**Looking among crystals that contain boron for one with a given minimum direct gap**

Among 10 crystals that contain boron, which one reaches a minimum direct gap of 1.4 eV, within 0.1 eV? Candidates are calculated one by one with PBE+D4 in CP2K. The table below lists the mean nearest-neighbour distance of each candidate, as known from earlier calculations.

| candidate | mean nearest-neighbour distance (Å) |
|---|---|
| AlB3N4 (Imm2) | 1.50 |
| AlB3N4 (Pmm2) | 1.50 |
| B2SbAs (R3m) | 2.12 |
| AlB3As4 (Pmm2) | 2.01 |
| AlBBiAs (P3m1) | 2.26 |
| B2SbAs (P-4m2) | 2.14 |
| B4PN3 (Imm2) | 1.51 |
| BP (wurtzite) | 1.94 |
| GaB2SbN2 (Cm) | 1.69 |
| B4SbAsP2 (R3m) | 2.00 |

The choice is guided by a trend seen in earlier results for crystals that contain boron: a larger mean nearest-neighbour distance mostly goes with a smaller minimum direct gap. Starting with AlBBiAs, the result is 0.3 eV. With the last result too low, BP follows (mean nearest-neighbour distance 1.94 Å, which is smaller), and it gives 2.8 eV. The last two results, joined by a straight line, reach the target at a mean nearest-neighbour distance of about 2.12 Å. So next is B2SbAs (R3m), with 2.12 Å, giving 1.5 eV. It falls within the tolerance, so the crystal has been found.